For ScNbO4 (P-4m2), the pressure is changed until the mean nearest-neighbour distance comes to 2.0070 Å, within 0.0006 Å. Method: PBE. Program: CP2K. Runs are available only at 0, 3, 6 and 12 GPa.

The first run is at 0 GPa. It gives 2.0183 Å. The value is too high, and pressure usually brings the atoms closer together. So 6 GPa comes next. It gives 2.0123 Å.

The last two runs, joined by a straight line, point to about 11.3 GPa. The closest available setting is 12 GPa, which gives 2.0069 Å. This meets the target of 2.0070 Å. No further runs.